The target was a minimum direct gap of 2.956 eV, within 0.008 eV, for MgZnO2 (R-3m), to be reached by choosing the biaxial strain in the (0001) plane. The calculations were done with LDA in CP2K. No runs were possible at settings other than -2.4, -1.6, -0.8 and 0 %.

At 0 %, the first result was 2.848 eV.
Because the first run had already used an extreme setting and its value was too low, the search could only move in one direction. The next run used −0.8 %, which gave 2.905 eV.
The straight line through the two latest points met the target at about −1.52 %. At −1.6 %, the nearest available setting, the result was 2.958 eV.
The result matched the target of 2.956 eV within the tolerance, and no further runs were made.